We seek the share of In replaced by Ga at which InAs (zinc blende) has a density of 5.11 g/cm³, to within 0.02 g/cm³. The density is calculated with PBE using VASP. Consider only 0, 25, 50, 75 and 100 %, since runs at any other setting are not possible here.

Start with 75 %. The result is 5.14 g/cm³. Too high. To learn which way to move, a second run follows at 25 %, giving 5.27 g/cm³. The previous change went the wrong way. Going to the other side, at 100 %, gives 5.06 g/cm³. The settings 75 % and 100 % are neighbours, and the target 5.11 g/cm³ lies between their results, but neither result is within the tolerance. The closer of the two is 75 %, with 5.14 g/cm³. Linear interpolation between the two results reaches the target at about 84 %.